The aim here is to find the share of Ti replaced by Zr that gives TiN (rock salt) a Poisson's ratio of 0.2642 within 0.0005. All calculations were done with PET-OMAD-S in UPET. Only 0, 25, 50, 75 and 100 % can be used as settings.

The first run, at 50 %, gives 0.2617. The value is too low. Since one run alone does not indicate the direction, I tried 75 % next and obtained 0.2629. The last step went in the right direction but not far enough, so I continued to 100 %. It gives 0.2645. With 0.2645 at 100 %, the target is met after three runs. An interpolation between the runs places exactly 0.2642 at about 95.3 %.